Selection of crystals that contain indium by volume per atom

Starting from 10 crystals that contain indium, candidates were calculated one by one with PBE in VASP 6.6.1 to find one with a volume per atom of 15.1 Å³, within 0.5 Å³. Known values of mean atomic mass for the candidates are listed below.

```
candidate      structure  mean atomic mass (u)
AlGaIn2As2N2          P2                    63
GaIn2SbAs2         I-4m2                    95
La2In6FeSn2       P4/mmm                   115
AlGaIn2As4         P-42m                    78
ScAlIn4N6             Cm                    51
GaInAs2           Pmc2_1                    84
LaIn4Co             Cmcm                   110
VInO4              I-4m2                    38
InCuSeS       I2_12_12_1                    72
In3Cu5O4              Cm                    61
```

Among crystals that contain indium, a higher mean atomic mass mostly went with a larger volume per atom in earlier results, and the search made use of this.

1. The first calculation, for LaIn4Co, gave a volume per atom of 23.4 Å³.
2. This was too high, so a crystal with a lower mean atomic mass came next: InCuSeS, with a mean atomic mass of 72 u. It gave 23.6 Å³.
3. InCuSeS did not follow the rule of thumb, and its result lay further from the target. The mean atomic mass was thus not all that counted, and the search went on. To bring the value down, a lower mean atomic mass was needed. VInO4, with a mean atomic mass of 38 u, came next and gave 13.1 Å³.
4. From the last two results, a straight line pointed to a mean atomic mass of about 44 u. The remaining crystal closest to this was ScAlIn4N6, with 51 u. Its result was 14.8 Å³.

This crystal met the target of 15.1 Å³ and was therefore the one sought.